The question is at which strain along [1-100] under uniaxial stress the band gap of Si5SnC6 (R3) reaches 2.25 eV, within 0.01 eV. I approached it with PBE calculations in GPAW. Please keep in mind that only -2.25, -1.5, -0.75 and 0 % can be computed. Intermediate settings are not accessible.

At 0 %, the calculation gives 2.40 eV. With the first run at the end of the available range giving a value that is too high, all remaining settings lie on one side of it. Of these, -0.75 % is tried next and gives 2.33 eV.

Drawing a straight line through the two most recent points puts the target near -1.61 %, so the next run is at -1.5 %, the closest setting available, and it yields 2.25 eV. At -1.5 %, the result of 2.25 eV meets the target of 2.25 eV. This took three runs.